## The work function of films with (001) faces that contain silver and the search for a wanted value

Which of 10 films with (001) faces that contain silver has a work function of 3.828 eV, within 0.030 eV? To answer this, PBEsol calculations are run in the unnamed plane-wave code on one candidate after another. For each candidate, the mean nearest-neighbour distance is already known from earlier calculations. These values are listed below.

```
candidate,crystal structure,film,mean nearest-neighbour distance (Å)
Mg2AgHg3(001),–,"14 Å, Ag at the surface",2.85
ZrHfAg(001),–,"12 Å, Hf at the surface",2.94
Zr2Ag(001),I4/mmm,17.9 Å,2.97
Al2Co3Ag(001),–,"12 Å, Ag at the surface",2.44
Cu2Ag2PdSn(001),–,"13 Å, Pd at the surface",2.66
ZrTiAg(001),–,"12 Å, Ti at the surface",2.85
Ti2Ag3(001),–,"10 Å, Ti at the surface",2.85
In3Ag2Sn2(001),–,"7 Å, Sn at the surface",2.93
Ag(001),fcc,10.1 Å,2.84
Fe2Ag3(001),–,"10 Å, Fe at the surface",2.72
```

Earlier results suggest a useful rule for films with (001) faces that contain silver: where the mean nearest-neighbour distance is larger, the work function is mostly smaller. The search followed this rule in choosing candidates.

As a starting point, In3Ag2Sn2(001) is calculated, giving a work function of 4.049 eV.

With the result too high, Zr2Ag(001) is chosen next for its larger mean nearest-neighbour distance of 2.97 Å. It gives 3.837 eV.

Since this lies within the tolerance, the crystal in question is the one sought, and the search stops after two runs.